### Searching crystals of three elements for a target mean nearest-neighbour distance

Among 10 crystals of three elements, one with a mean nearest-neighbour distance of 2.01 Å is sought. The tolerance is 0.03 Å. Candidates are calculated one after the other with PBE in GPAW. The mean atomic mass of every candidate is already known. It is listed below.

| candidate | structure | mean atomic mass (u) |
|---|---|---|
| Hf3GeO8 | C2/m | 61.34 |
| CaMnO3 | I4/mcm | 28.60 |
| Zr3TiN2 | Amm2 | 58.26 |
| ZnBi2S4 | I-42d | 87.37 |
| Li2LaCd | Heusler | 66.30 |
| Al2HgTe4 | I-4 | 109.28 |
| MgZnSe2 | P6_3mc | 61.91 |
| SrCuP | P6_3/mmc | 60.71 |
| AgBiS | Pnma | 116.30 |
| NbVP2 | Imm2 | 51.45 |

Earlier results cover crystals of three elements. In them, a larger mean nearest-neighbour distance usually accompanies a higher mean atomic mass. That trend guides which candidate comes next.

The opening candidate is MgZnSe2, with a result of 2.51 Å.

The result is above the target. So a crystal with a lower mean atomic mass comes next: CaMnO3, at 28.60 u. It yields 2.01 Å.

It matches the target of 2.01 Å. The search stops after two runs.